Here is our question. At which strain along [100] under uniaxial stress does the minimum direct gap of ZnSb (Pbca) reach 0.953 eV, within 0.005 eV? We answer it with HSE06 calculations in the unnamed code. All structures had been relaxed in advance. That relaxation used r2SCAN, a different method. Only the following settings can be chosen for a run: -2, -1, 0, +1 and +2 %.

Let us start with 0 %. The result is 0.985 eV.

The result is above the target. We do not yet know the direction to move. We try −2 % and get 1.034 eV.

Draw a straight line through the last two runs. It reaches the target at about +1.3 %. The nearest available setting is +1 %, which gives 0.951 eV.

That is what we wanted. The target of 0.953 eV is reached within the tolerance, and the search ends after three runs.